HSE06 calculations in VASP, one candidate at a time, are used to find which of 11 crystals that contain germanium reaches a median optical transition energy of 7.628 eV within 0.300 eV.

Earlier calculations give the band gap of each candidate:

```
candidate,structure,band gap (eV)
GeCO4,I-4,6.93
GeSiO3,cubic perovskite,3.51
ZrGe2SnO6,P4/mmm,2.52
TiGeO4,I-4,6.21
Zn4SiGeO8,I-4,4.25
MgBe3Ge4P8,C2,1.76
MgBeGe2P4,I-4,1.97
Ge3PbTe4,R3m,0.87
ZrGeO3,cubic perovskite,2.53
SiGe6O8,F-43m,3.45
ZnCu2GeS4,I-42m,1.79
```

For crystals that contain germanium, earlier results link a larger band gap mostly to a higher median optical transition energy. This guides the selection.

We start with TiGeO4, whose median optical transition energy comes out as 10.287 eV. The result exceeds the target. Next is Zn4SiGeO8, with a smaller band gap of 4.25 eV, which yields 12.773 eV. Zn4SiGeO8 departs from the expected trend, moving away from the target. Factors beyond the band gap matter, and the search continues. Since the value lies above the target, we turn to ZnCu2GeS4, whose band gap is smaller at 1.79 eV. It gives 6.861 eV. Joining the last two results by a straight line gives a band gap of about 2.11 eV for the target. MgBeGe2P4, with 1.97 eV, is nearest and gives 5.495 eV. The step to MgBeGe2P4 went the wrong way, showing that the band gap is not all that counts. We continue. Since the value lies below the target, we turn to SiGe6O8, whose band gap is larger at 3.45 eV. It gives 7.780 eV. This crystal is the one sought, and the search ends.